### The biaxial strain in the (001) plane at which ZnS (zinc blende) attains a given maximum zone-centre phonon frequency without LO shift

To determine the biaxial strain in the (001) plane at which ZnS (zinc blende) attains a maximum zone-centre phonon frequency without LO shift of 292.1 cm⁻¹, within 0.8 cm⁻¹, a series of LDA calculations was carried out in CP2K 2026.2. Calculations are available only at -1.2, 0, +1.2 and +2.4 %, so the search is confined to these settings.

Starting at +2.4 %, the calculation gives 287.8 cm⁻¹. With the first run placed at one end of the range of settings and its result too low, the remaining candidates all lay on one side, and the following run, at +1.2 %, gave 291.8 cm⁻¹. That result falls within the tolerance, which brought the search to an end.